### The minimum direct gap of crystals that contain phosphorus and the search for a prescribed value

The aim is to identify, among 14 crystals that contain phosphorus, one with a minimum direct gap of 7.29 eV within 0.10 eV. The candidates are calculated one after the other with revPBE in GPAW 26.7.0. For each candidate, the mean nearest-neighbour distance has already been calculated. The values are given below.

| candidate | structure | mean nearest-neighbour distance (Å) |
|---|---|---|
| Al3SbAsP | Imm2 | 2.503 |
| ScAlAsP | Pmm2 | 2.490 |
| CaGa2P2 | P6_3/mmc | 2.575 |
| MgBe2P2 | P-3m1 | 2.319 |
| Ga5InAsP5 | P3m1 | 2.433 |
| AlBP2 | P3m1 | 2.105 |
| Li2TaPO6 | R3 | 1.824 |
| BPO4 | I-4 | 1.495 |
| B2PN | P3m1 | 1.707 |
| Ga8As3P5 | Pm | 2.431 |
| Ga3As2P | P6_3mc | 2.464 |
| Al4As3P | Pmm2 | 2.451 |
| InP | zinc blende | 2.595 |
| Al3As2P | Imm2 | 2.434 |

For crystals that contain phosphorus, a larger mean nearest-neighbour distance has mostly been found to go with a smaller minimum direct gap in earlier results, and the choice of the next candidate is guided accordingly.

A value of 0.61 eV results for CaGa2P2, the first candidate. This result is too low, so a crystal with a smaller mean nearest-neighbour distance is taken next: BPO4, with a mean nearest-neighbour distance of 1.495 Å. It gives 7.34 eV. This crystal meets the target of 7.29 eV within the tolerance and is thus the one that was sought. The search required two runs.